Among 16 crystals that contain oxygen, I looked for one with a band gap of 5.44 eV within 0.20 eV, calculating the band gap with r2SCAN in VASP 6.6.1 for one candidate at a time. Before these calculations, I had relaxed all structures with PBEsol.

I list below the mean atomic mass of each candidate, which is known in advance.

```
candidate           mean atomic mass (u)
Ni2SiO4 (spinel)                    29.9
NaLaSn2O6 (I-42m)                   49.5
Al2Ga5BiO12 (R3)                    40.2
BaCeO3 (Pnma)                       65.1
CoNiPd2O4 (P2/m)                    49.3
ZrHfTi2O8 (P422)                    41.1
MgSiO3 (Pnma)                       20.1
GaPO4 (I-4)                         27.4
CaV2O6 (C2/m)                       26.4
Lu2ScAlO6 (P-6m2)                   51.8
RePbO3 (P6_3mc)                     88.3
Ga2CdO4 (spinel)                    45.1
ZrSiO4 (I4_1/a)                     30.6
Ti2MnPbO6 (P4/mmm)                  45.4
TaCuO3 (R-3c)                       58.5
NaLiTa2O6 (R3)                      48.8
```

The choice of candidates was guided by earlier results for crystals that contain oxygen, in which a higher mean atomic mass was mostly accompanied by a smaller band gap.

The first candidate was Ga2CdO4, for which I obtained a band gap of 2.32 eV.

With the result too low, I selected MgSiO3, which has a lower mean atomic mass of 20.1 u. It yielded 6.71 eV.

Drawing a straight line through the two most recent points, I expect the target at a mean atomic mass of roughly 27.3 u. I therefore calculated GaPO4, whose mean atomic mass of 27.4 u is the closest left, and obtained 5.48 eV.

This crystal is therefore the one I was looking for.